Target: a mean nearest-neighbour distance of 2.1656 Å, tolerance 0.0100 Å, among 11 crystals that contain tantalum. The calculations use PET-OMAD-S in UPET and treat one candidate at a time.

Already known for each candidate is the mean atomic mass, listed here:

```
candidate         mean atomic mass (u)
Ta3SiGe5 (C2)                    103.8
TaV2RuCN3 (P3m1)                  54.7
HfTa2MoC4 (Pmm2)                  85.5
TiTa3C4 (P4/mmm)                  79.8
TaWB2 (R-3m)                      96.6
TaVC2 (P4/mmm)                    64.0
Hf3TaC4 (Pm-3m)                   95.6
TaNb5C2N4 (C2/m)                  60.5
ScTaO4 (P2/c)                     48.3
TaNbW2O8 (Cmmm)                   64.1
NaLiTaNbO6 (R3)                   40.0
```

Among crystals that contain tantalum, earlier results show that a higher mean atomic mass mostly goes with a larger mean nearest-neighbour distance. This guides the choice. We start with TaWB2. Its mean nearest-neighbour distance comes out as 2.2373 Å. Since the value is too high, we choose HfTa2MoC4, whose mean atomic mass is lower at 85.5 u. Its result is 2.2029 Å. A linear estimate points to a mean atomic mass of roughly 73.5 u. The closest remaining candidate is TiTa3C4, with 79.8 u. It yields 2.1677 Å. This crystal is the one the search looks for, and the search ends after three runs.